We search 9 crystals of four elements for a density of 1.57 g/cm³, allowing a tolerance of 0.20 g/cm³. Each candidate is treated individually with SevenNet 0.13.0 at the SevenNet-l3i5 level. The candidates and their known mean atomic mass are listed as follows.

| candidate | structure | mean atomic mass (u) |
|---|---|---|
| La2TeSO2 | C2/m | 78 |
| CoPdSO | R3m | 53 |
| Al4CoNiPt2 | Pm | 77 |
| Nb2CoNiSi2 | R-3m | 60 |
| Zr3Ti3In2C2 | Pmmm | 67 |
| WMo2TeO12 | I4mm | 43 |
| K8LiAlP4 | C2/m | 34 |
| LaScTa2O8 | P2 | 56 |
| TaCo3Ru3Mo | Pm | 95 |

For crystals of four elements, prior data suggest that the mean atomic mass and the density rise together: a higher mean atomic mass mostly coincides with a higher density. This relation is used to guide the search.

The first candidate is La2TeSO2, with a calculated density of 6.02 g/cm³. With the result too high, WMo2TeO12 is selected for its lower mean atomic mass (43 u). Its calculated value is 5.04 g/cm³. The result being too high, the search proceeds to K8LiAlP4, whose mean atomic mass of 34 u is lower. It returns 1.51 g/cm³. Its result meets the target of 1.57 g/cm³, so this is the crystal that was looked for.